Finding a crystal with a target work function among films that contain lithium

We look for a crystal among 13 films that contain lithium with a work function of 5.218 eV, to within 0.060 eV. Each candidate is calculated separately, using PBEsol in VASP. The table below lists the mean nearest-neighbour distance of every candidate, as known from earlier calculations.

| candidate | crystal structure | film | mean nearest-neighbour distance (Å) |
|---|---|---|---|
| LiZn(110) | CsCl type | 8.6 Å | 2.61 |
| LiMg2Pt(110) | Heusler | 6.8 Å | 2.69 |
| LiCoO2(11-20) | R-3m | 5.6 Å | 1.87 |
| LiInCuAu(110) | F-43m | 8.8 Å | 2.65 |
| Li2AgSn2(001) | I4_1/amd | 14.9 Å | 2.72 |
| LiMg2(10-10) | P-3m1 | 5.5 Å | 3.01 |
| LiZrSiAs(100) | P4/nmm | 3.6 Å | 2.49 |
| Li3Ag2(11-20) | – | 8 Å, Ag at the surface | 2.62 |
| CaLi4N2(110) | I4_1/amd | 6.6 Å | 1.95 |
| LiB2C4(010) | Amm2 | 3.9 Å | 1.51 |
| Li5Zn2Pd7(11-20) | – | 10 Å, Zn at the surface | 2.58 |
| NaLiO4(110) | P2/m | 10.2 Å | 1.62 |
| LiBi2(010) | Cmcm | 7.6 Å | 3.01 |

Earlier results for films that contain lithium show that those with a larger mean nearest-neighbour distance mostly have a smaller work function. This guides which candidate to try next. First up is LiInCuAu(110), with a result of 3.796 eV. The result is below the target. We move to a crystal with a smaller mean nearest-neighbour distance, LiB2C4(010) at 1.51 Å, and obtain 5.243 eV. This is the crystal the search was looking for.